## Tuning the density of ZnHgTeSe (R3m) through the biaxial strain in the (0001) plane

This search aims to find the biaxial strain in the (0001) plane at which ZnHgTeSe (R3m) attains a density of 6.579 g/cm³, to within 0.010 g/cm³, using PBE calculations in CP2K. Runs were possible at -1.2, 0, +1.2 and +2.4 % and at no other settings, which limits the question to these points.

The first run, at 0 %, gives 6.471 g/cm³.

The value so far was too low. Because stretching a crystal usually lowers its density, the next run used -1.2 %, which gave 6.578 g/cm³. This meets the target of 6.579 g/cm³ within the tolerance, and the search stops.